**Setting strain along [001] under uniaxial stress for a target volume per atom in NiPt2IrSi4 (Pm)**

This entry seeks the strain along [001] under uniaxial stress at which NiPt2IrSi4 (Pm) has a volume per atom of 14.33 Å³. A deviation of 0.01 Å³ is accepted. The runs use PBE in VASP 6.6.1. The permitted settings are -1.5, 0, +1.5 and +3 %. Runs at other settings are not possible.

At 0 % the result is 14.40 Å³. The result up to now is too high. The relevant fact is that stretching a crystal usually gives it more volume. This points toward -1.5 %. At -1.5 % the value is 14.33 Å³. This lies within the tolerance, and the search ends.